The task is to find, among 13 crystals of space group P3m1, a crystal with a band gap of 0.85 eV, within 0.10 eV. Candidates are calculated one after another with PW91 in Elk. Before the present calculations, all structures were relaxed with PBEsol.

The mean atomic mass is already known for each candidate and is listed below.

```
candidate,mean atomic mass (u)
B2SbAs,54.58
Ga2SbAs,84.03
Nb2WCN2,68.28
GaAlN2,31.18
GaAlAs2,61.64
LaAlO3,42.78
ZrHf2CN2,81.37
LaYO3,55.16
AlInP2,50.94
AlBP2,24.93
GaAlSb2,85.06
Li2CuHgSb2,86.92
ScAlN2,24.99
```

In earlier results for crystals of space group P3m1, the mean atomic mass and the band gap mostly move in opposite directions: a higher mean atomic mass goes with a smaller band gap. This is used to select the next candidate. The first candidate is LaYO3, and its band gap comes out as 4.09 eV. The value is above the target, which points to a higher mean atomic mass. Accordingly, Li2CuHgSb2 (mean atomic mass 86.92 u) is calculated and gives 0.00 eV. According to a straight line through the last two points, the target lies at a mean atomic mass of about 80.32 u. The remaining candidate closest to this is ZrHf2CN2 (81.37 u), giving 0.00 eV. The result falls short of the target. The next candidate therefore has a lower mean atomic mass: Nb2WCN2 (68.28 u), which gives 0.00 eV. The value is below the target, which points to a lower mean atomic mass. Accordingly, GaAlAs2 (mean atomic mass 61.64 u) is calculated and gives 0.79 eV. This crystal is therefore the one that was sought, and the search ends here.